Which of 8 crystals of space group I4mm has an effective hole mass of 0.275 mₑ, within 0.040 mₑ? Candidates are calculated one at a time with PBEsol using VASP.

The table below lists the band gap of each candidate. These values come from earlier calculations.

```
candidate,band gap (eV)
Ca3HfTiO7,1.679
ZrTiGe2O6,1.479
Sr3HfGeO7,2.720
BaCa2PbBiSbS,0.323
ZrGe2SnO6,1.580
Cs2InAgClF5,1.818
ZrTiPb2O6,2.149
Y2BiSb3Br2O8,0.610
```

Among crystals of space group I4mm, a larger band gap usually goes with a larger effective hole mass. The search uses this to pick the next candidate.

The search starts with Sr3HfGeO7. The result is 1.449 mₑ. This is too high. So a crystal with a smaller band gap is next: BaCa2PbBiSbS, with 0.323 eV. It gives 0.264 mₑ. This crystal meets the target. No further candidates were checked.